For Ta3W2C5 (I4/mmm), the aim is to find the pressure at which the density becomes 15.273 g/cm³, within 0.010 g/cm³. This was done with PET-OMAD-S, using UPET. I should say that runs are possible at 0, 2, 4 and 6 GPa and at nothing in between.

I started at 0 GPa, which gave 15.088 g/cm³. The value so far is too low. Since pressure raises the density, the next setting belongs on the side that corrects this, so I tried 2 GPa, which gives 15.181 g/cm³. The linear estimate from the two latest runs is about 4.0 GPa. At 4 GPa, the nearest setting available, the result was 15.272 g/cm³. This result is close enough to 15.273 g/cm³, so no further runs are needed. The search took three runs in total.